## Which of the crystals of four elements has the wanted volume per atom

The aim is to find, among 10 crystals of four elements, a crystal whose volume per atom is 31.9 Å³, to within 0.8 Å³. Candidates are calculated one after the other using PBE in VASP 6.6.1. The mean atomic mass of each candidate is already known and listed below.

| candidate | structure | mean atomic mass (u) |
|---|---|---|
| La2HfN2O2 | P-6m2 | 73.8 |
| GaInAsP | Pc | 72.6 |
| Al2NiCuRu | I4mm | 55.5 |
| Li2ScInI6 | Fm-3m | 93.5 |
| MgNb2Pb3O9 | P-3m1 | 65.0 |
| HfGeSn2O8 | Cm | 51.4 |
| GaIn5Sb4P2 | Cm | 99.4 |
| Sc3GaInN5 | Cm | 38.9 |
| Ta3VCu3Pt9 | P-6m2 | 158.8 |
| In4SbAsP2 | Cm | 89.7 |

For crystals of four elements, earlier results point to a simple pattern: the mean atomic mass and the volume per atom tend to rise together. A higher mean atomic mass mostly means a larger volume per atom, and the choice follows from that. First up is MgNb2Pb3O9, with a result of 13.5 Å³. Too low. Moving to a higher mean atomic mass, the next choice is GaIn5Sb4P2 (99.4 u), which yields 31.9 Å³. The result falls within the tolerance, so this crystal is the answer and no more candidates need checking.